Among 10 crystals that contain lithium, we look for one whose elastic constant C12 equals 39.79 GPa to within 3.00 GPa. The elastic constant C12 is calculated with PET-OMAD-S in UPET 0.3.1, one candidate after another.

The following table summarises the volume per atom for all candidates, as obtained in earlier calculations.

| candidate | structure | volume per atom (Å³) |
|---|---|---|
| LiAl2Pt | Heusler | 13.8 |
| Li2TiWO6 | R3 | 9.9 |
| NaLiHgTe2 | P-4m2 | 30.2 |
| Li2Ga5 | P4/mbm | 16.1 |
| LiBi6Se8 | R-3 | 26.9 |
| LiGaGe | half-Heusler | 17.5 |
| Li2AlGaSe4 | I-4 | 22.9 |
| LiInS2 | I-42d | 22.4 |
| LiYS2 | R-3m | 19.6 |
| LiPd2Ge | Heusler | 13.4 |

Our choice is guided by earlier results for crystals that contain lithium, in which a larger volume per atom mostly went along with a lower elastic constant C12.

Our first choice is LiGaGe, for which we obtain 32.72 GPa. To raise the result, a candidate with a smaller volume per atom is selected: Li2Ga5 (16.1 Å³), giving 39.63 GPa. The result lies close enough to the target of 39.79 GPa, and this crystal is therefore the one sought.